For YMo4N5 (P4/mmm), we seek the strain along [001] under uniaxial stress at which the mean nearest-neighbour distance equals 1.942 Å within 0.001 Å, using PET-OMAD-S calculations in UPET. For reference, the available settings are -3, -1.5, 0, +1.5 and +3 %, and no others.

The first run, at 0 %, gives 1.935 Å.

A value that is too low calls for a change of setting, and stretching a crystal usually moves its atoms apart. The next choice is +1.5 %, with a result of 1.939 Å.

From the last two runs, a linear estimate gives roughly +2.6 %. The next run is at +3 %, the nearest available setting, with a result of 1.942 Å.

The result meets the target within the tolerance, which ends the search after three runs.